We want to know at which thickness of a film with (001) faces the minimum direct gap of CdO (rock salt) comes to 1.49 eV, allowing 0.01 eV either way. r2SCAN calculations in VASP 6.6.1 will tell us. Keep in mind that runs exist for 7.1, 9.4, 11.8 and 14.1 Å only.

Our first run is at 7.1 Å. The result is 1.61 eV.

With 9.4 Å, the next run gives 1.55 eV. This is the only direction left, because the first run used the last setting at one end of the range and its value was too high.

That moved toward the target, but not far enough. The next run is further on, at 14.1 Å, and gives 1.49 eV.

The result is within the tolerance, and the search is finished after three runs.